Searching films that contain aluminium for a target work function

We search 12 films that contain aluminium for a work function of 4.2 eV, with a tolerance of 0.1 eV. Candidates are calculated one by one using PBE in VASP. Earlier calculations give the mean nearest-neighbour distance for every candidate. These values are collected in the following table.

| candidate | crystal structure | film | mean nearest-neighbour distance (Å) |
|---|---|---|---|
| Al3Co5Pt2(110) | – | 10 Å, Pt at the surface | 2.4640 |
| Al3In2(111) | – | 12 Å, In at the surface | 2.8582 |
| Al3CoNiPt(110) | P4mm | 4.1 Å | 2.4869 |
| Al2CuAg(11-20) | R3m | 7.2 Å | 2.5858 |
| NbAlCo2(110) | P4/mmm | 7.9 Å | 2.5002 |
| Al3Cu2(0001) | P-3m1 | 10.1 Å | 2.5074 |
| Al2Ni3Si(110) | – | 12 Å, Si at the surface | 2.4605 |
| AlAg(001) | I4_1/amd | 6.3 Å | 2.8571 |
| Al5In2(11-20) | R-3m | 7.7 Å | 2.8219 |
| AlNi(10-10) | R-3m | 5.5 Å | 2.4180 |
| Y3Al2(100) | P4_2/mnm | 8.2 Å | 2.9853 |
| SrAlCdSi2(11-20) | P3m1 | 6.5 Å | 2.6140 |

The search is guided by earlier results for films that contain aluminium: where the mean nearest-neighbour distance is larger, the work function is mostly smaller.

1. First we calculate Al3Co5Pt2(110): the work function is 5.3 eV.
2. The result exceeds the target. We pick a crystal with a larger mean nearest-neighbour distance, Al5In2(11-20) at 2.8219 Å, and obtain 3.8 eV.
3. The value is too low. Al2CuAg(11-20), with a smaller mean nearest-neighbour distance of 2.5858 Å, comes next and gives 4.3 eV.

The result matches the target of 4.2 eV, so this is the crystal sought. The search ends after three runs.